Searching crystals of two elements for a target elastic constant C11

Which of 10 crystals of two elements has an elastic constant C11 of 378.00 GPa, within 20.00 GPa? The elastic constant C11 is calculated with RPBE in VASP for one candidate at a time. The table below summarises the volume per atom of the candidates, known from earlier calculations.

| candidate | structure | volume per atom (Å³) |
|---|---|---|
| HfN | rock salt | 11.854 |
| ZrN | rock salt | 12.322 |
| TiN | rock salt | 9.776 |
| TiO2 | rutile | 10.939 |
| ScSb | rock salt | 26.322 |
| CrN | rock salt | 9.247 |
| CoSi2 | fluorite | 12.999 |
| PbTe | rock salt | 36.621 |
| SnC | zinc blende | 16.808 |
| TiRu | CsCl type | 14.888 |

For crystals of two elements, earlier results indicate that the elastic constant C11 is mostly lower where the volume per atom is larger. The search uses this as a guide. First comes ZrN, with an elastic constant C11 of 501.49 GPa. Too high a result calls for a larger volume per atom, and TiRu, with 14.888 Å³, gives 396.50 GPa. The crystal thus meets the target within the tolerance, and the search ended.